The goal is to find which of 8 crystals of three elements has an effective hole mass of 0.9 mₑ, within 0.1 mₑ. The effective hole mass is calculated with revPBE+D3(BJ) in VASP, one candidate at a time. The structures used here come from an earlier relaxation with PBE+D3(BJ).

We begin with known values. The following table gives the band gap of each candidate from earlier calculations.

```
candidate       band gap (eV)
CdSbSe3 (C2/m)            0.5
GaIn3S4 (P3m1)            0.9
ZnGa2S4 (R-3m)            1.1
BiSbBr6 (C2)              2.3
Ga2TeSe (R3m)             0.3
ZnSnSe2 (R3m)             0.5
SiGeN2 (P3m1)             1.5
Ga2SeS (P-6m2)            1.1
```

Earlier results for crystals of three elements show a trend. Those with a larger band gap mostly have a larger effective hole mass. We use this to guide the choice. The first crystal to be calculated is BiSbBr6. It gives 2.0 mₑ. This result is too high. So the next candidate should have a smaller band gap. I chose ZnGa2S4, with a band gap of 1.1 eV. It gives 0.9 mₑ. This crystal meets the target. No further candidates need to be checked.